Finding the biaxial strain in the (11-20) plane that gives ZrMoN2 (P-3m1) a chosen density

At which biaxial strain in the (11-20) plane does the density of ZrMoN2 (P-3m1) come to 7.776 g/cm³, within 0.009 g/cm³? I used SevenNet-l3i5 calculations in SevenNet 0.13.0 to find out. My runs can be set up at 0, +1, +2 and +3 % and nowhere else.

I started at 0 %, which gives 7.828 g/cm³. So far the value is too high. Since stretching a crystal usually lowers its density, I moved to +1 %, which gives 7.777 g/cm³. This is within the tolerance, so I ended the search here.